# Matching a desired density across crystals of three elements

The aim is to identify one of 10 crystals of three elements with a density of 4.321 g/cm³, accurate to 0.100 g/cm³, and r2SCAN calculations in VASP 6.6.1 are carried out candidate by candidate.

Listed below is the known mean atomic mass of each candidate crystal.

```
candidate         mean atomic mass (u)
Sc3GaN4 (P-43m)                   32.6
Cd2TeSe (I-42d)                  107.8
YPO4 (I4_1/amd)                   30.6
Ga4SbAs3 (Cm)                     78.2
YGaO3 (Pnma)                      41.3
TiV3O8 (C222)                     27.4
Co4Si3Ge (P2_1)                   49.1
Ag3SbTe4 (C2/m)                  119.5
TaAl2Pt (I4/mmm)                 107.5
Pb2SeS (Pmm2)                    131.4
```

For crystals of three elements, earlier results show that the mean atomic mass and the density mostly rise together, with a higher mean atomic mass usually coinciding with a higher density, and the search made use of this. TaAl2Pt is taken as the first candidate and yields 11.432 g/cm³. Too high a result leads next to TiV3O8, whose mean atomic mass of 27.4 u is lower, and the calculation gives 4.149 g/cm³. Joining the last two results by a straight line suggests a mean atomic mass near 29.3 u. The nearest remaining candidate is YPO4, with 30.6 u, for which the result is 4.265 g/cm³. This crystal is therefore the one that was sought, and the search ended there.